The aim is to find the share of Ge replaced by Ti at which the volume per atom of GeO2 (P3_121) comes to 18.39 Å³, within 0.50 Å³, using PBEsol calculations in VASP. Calculations can be carried out only at the following settings: 0, 33.3, 66.7 and 100 %.

The search starts at 66.7 %, which gives 17.10 Å³.
Since the value is too low and a single run gives no direction, a second run follows at 0 %, giving 13.62 Å³.
Next, a linear estimate through the last two runs gives about 91 %, so the run is made at 100 %, the nearest available. It gives 19.69 Å³.
None of the available settings gives a result within the tolerance. The target of 18.39 Å³ falls between the results of the neighbouring settings 66.7 % and 100 %. 66.7 % is the closer of the two, with 17.10 Å³, and a straight line between both results meets the target at about 83 %.

For reference, the complete set of runs is collected here in the order they were made.

| share replaced (%) | volume per atom (Å³) |
|---|---|
| 66.7 | 17.10 |
| 0 | 13.62 |
| 100 | 19.69 |